This search finds the biaxial strain in the (110) plane for which RuO2 (rutile) reaches a density of 6.994 g/cm³, with a tolerance of 0.020 g/cm³. Runs use PBEsol in the unnamed plane-wave code. Runs are possible only at -1.5, 0, +1.5 and +3 %.

Run 1 is at 0 %: 7.166 g/cm³.

The value is too high. Since stretching a crystal usually lowers its density, the next run uses +1.5 %, which gives 7.007 g/cm³.

That meets the target within the tolerance. The search stops here after two runs.